Among 12 crystals of three elements, a crystal with a formation energy of −1.302 eV/atom within 0.100 eV/atom is sought. The candidates are calculated one after another with PBEsol in VASP.

For all candidates the mean atomic mass is available beforehand, as given below.

| candidate | structure | mean atomic mass (u) |
|---|---|---|
| SrSnS2 | Pmm2 | 68 |
| In3Te3N | P-62m | 106 |
| ZrSiO4 | Cmc2_1 | 31 |
| NaPF4 | Cmcm | 22 |
| Hf3SnSe8 | P2 | 107 |
| Li2TiO3 | C2/c | 18 |
| Ca2BrCl3 | Pm | 44 |
| Mn2AlAu | P4/mmm | 83 |
| ScNbC2 | P4/mmm | 40 |
| Cd3HgS4 | Cmmm | 83 |
| Ga6AsP5 | Cm | 54 |
| TiSi5C6 | P3m1 | 22 |

Among crystals of three elements, a higher mean atomic mass has been found in earlier results to go mostly with a higher formation energy, and the selection was guided accordingly.

1. The first candidate is In3Te3N, for which a formation energy of 0.177 eV/atom is obtained.
2. To lower the result, a crystal with a lower mean atomic mass is selected: SrSnS2 (68 u). Its calculation yields −1.330 eV/atom.

The target of −1.302 eV/atom is reached within the tolerance, and the search was completed after two runs with this crystal.